The task is to find the strain along [001] under uniaxial stress at which Ga2B3P5 (Imm2) has a uniaxial stress of 2.56 GPa. A result within 0.50 GPa counts. We use PBEsol in ABINIT 10.8.3. Keep in mind that we cannot pick any setting we like. Runs exist for -2.4, -1.2, +1.2 and +2.4 % and nothing else.

First try: -1.2 %. This gives -2.41 GPa. Physics tells us that more stretching needs more tensile stress. The value is too low, so we step to +2.4 %. The result is 4.92 GPa. Fit a straight line to the last two points. The target falls at roughly +1.2 %. So we run at +1.2 %, the nearest setting. We get 2.44 GPa. This is within the tolerance, and the search ends. In total we made three runs.

For reference, the next table repeats each run from the text above, in the sequence in which the runs were carried out.

```
strain (%)  uniaxial stress (GPa)
-1.2                        -2.41
2.4                          4.92
1.2                          2.44
```